Calculations with r2SCAN+rVV10 in the unnamed plane-wave code are used to find at which biaxial strain in its plane the film height of Hf3SnSe2S6 (single layer) comes to 3.238 Å, within 0.005 Å. Runs could be performed at 0, +0.75, +1.5 and +3 % and at no other settings.

The search begins at 0 %, which gives 3.258 Å. With the first run placed at the extreme end of the range and its result too high, the search could only move in one direction. +1.5 % was therefore tried next, giving 3.212 Å. The last two runs, joined by a straight line, point to about +0.65 %. The closest available setting, +0.75 %, gives 3.236 Å. That result is within the tolerance, and no further runs were needed.